The question for NbAlO4 (Pnc2) is at which thickness of a film with (010) faces its ionisation energy reaches 10.022 eV, within 0.080 eV. I am answering it with HSEsol calculations in the unnamed code. For the structures I used geometries previously relaxed with PBEsol. Runs are possible only at 4.6, 6.9, 9.2 and 11.5 Å, so the answer has to come from these settings.

My first calculation was at 11.5 Å. The result is 8.412 eV. First run: extreme setting, value too low. Remaining settings lie on one side. Run at 6.9 Å gives 8.703 eV. The last step went the right way but not far enough, so I moved on to 4.6 Å, which gives 10.005 eV. That result, 10.005 eV at 4.6 Å, is close enough to 10.022 eV, and the search ends here after three runs.

I have collected every run mentioned above in the following table, in the order in which I made them.

```
thickness (Å)  ionisation energy (eV)
11.5                            8.412
6.9                             8.703
4.6                            10.005
```